## Matching a wanted minimum direct gap within crystals of space group R3m

This search looks among 13 crystals of space group R3m for one whose minimum direct gap is 1.90 eV within 0.10 eV, calculating candidates one by one with PBE in Quantum ESPRESSO 7.5. The crystal structures used here had been relaxed beforehand with a different method, PBEsol. For each candidate, the mean atomic mass is already available, as shown in the following table.

```
candidate,mean atomic mass (u)
Al5Ga2Sb2As5,64
NaHO,13
Tl3SbS3,119
Tl3AsSe3,132
MgCdS2,50
Ga3AlAs4,67
ScZnInO4,41
MgGeN2,31
MgZnTe2,86
AlBPN,21
NaPTeSe,65
NaBiTeSe,110
SiC3,16
```

For crystals of space group R3m, earlier results indicate that the minimum direct gap is mostly smaller where the mean atomic mass is higher, and the search made use of this.

For the first candidate, MgZnTe2, the calculation gives 1.41 eV.

The value falls short of the target, so the next candidate has a lower mean atomic mass. This is Ga3AlAs4, with 67 u, and it gives 0.70 eV.

The result for Ga3AlAs4 moved away from the target, against the rule of thumb, so the mean atomic mass is not all that counts. The search continues. With the result too low, the search moves to SiC3, whose mean atomic mass of 16 u is lower, and obtains 3.07 eV.

A linear estimate from the last two results places the target near a mean atomic mass of 41 u, so we take ScZnInO4, the closest remaining candidate at 41 u, which yields 1.94 eV.

Since this result lies within the tolerance, the crystal is the one sought, and no further candidates were needed.